For BaTiO3 (Amm2), the biaxial strain in the (001) plane is varied until the volume per atom lies within 0.050 Å³ of 13.059 Å³. The volume per atom at each setting is calculated with PBEsol in VASP 6.6.1. Runs are available only at -2.4, -1.2, 0, +1.2 and +2.4 %.

Run 1 at 0 %: 12.848 Å³. The current value is too low, and stretching a crystal usually gives it more volume. This points to +2.4 % as the next setting. It gives 13.330 Å³.

A linear estimate from the last two runs puts the target near +1.1 %. The closest setting available is +1.2 %, and it yields 13.084 Å³. This is within the tolerance, and the search ends.